Tuning the density of AlIn4P5 (R3m) through the strain along [0001] under uniaxial stress

For AlIn4P5 (R3m), the strain along [0001] under uniaxial stress is varied until the density reaches 4.338 g/cm³ within 0.005 g/cm³. Each run is a PET-OMat-S+D3(BJ) calculation in UPET. Results are available for -2, -1, 0, +1 and +2 %, and nowhere in between.

Starting at 0 % gives a value of 4.360 g/cm³. The value so far is too high. Since stretching a crystal usually lowers its density, the next run uses +1 %, which gives 4.337 g/cm³. Since this lies within the tolerance of the target, no further runs are needed. By interpolation, the setting for exactly 4.338 g/cm³ is about +0.96 %.